Out of 8 crystals of space group P3m1, we look for a crystal whose maximum zone-centre phonon frequency without LO shift comes to 230.44 cm⁻¹, allowing 10.00 cm⁻¹. Its maximum zone-centre phonon frequency without LO shift is computed candidate by candidate with SevenNet-0 in SevenNet 0.13.0.

The bulk modulus of every candidate is already known from earlier calculations, as the following table shows.

| candidate | bulk modulus (GPa) |
|---|---|
| ZnInNiSn | 75.53 |
| Ta2WCN2 | 251.85 |
| Zn5PbTe6 | 38.03 |
| AlGaBAs3 | 71.86 |
| AlIn2Bi3 | 31.47 |
| Zr4Hf2B5C | 163.92 |
| Ni2SeS | 78.92 |
| Nb2Cu3Ag | 113.22 |

Since earlier results for crystals of space group P3m1 show that a higher bulk modulus mostly goes with a higher maximum zone-centre phonon frequency without LO shift, the bulk modulus of each candidate serves as a guide in choosing which one to try.

For the first candidate, AlIn2Bi3, the maximum zone-centre phonon frequency without LO shift is found to be 214.96 cm⁻¹.

Being below the target, the result points toward a higher bulk modulus, so we calculate Zn5PbTe6 (38.03 GPa) and find 164.89 cm⁻¹.

Zn5PbTe6 brings the value further from the target, contrary to the guide. The bulk modulus is therefore not all that counts, and the search continues. Because the last value is too low, the next candidate should have a higher bulk modulus. ZnInNiSn, at 75.53 GPa, is chosen and yields 235.74 cm⁻¹.

With that, the search is over, since this crystal matches the target within the tolerance after three runs.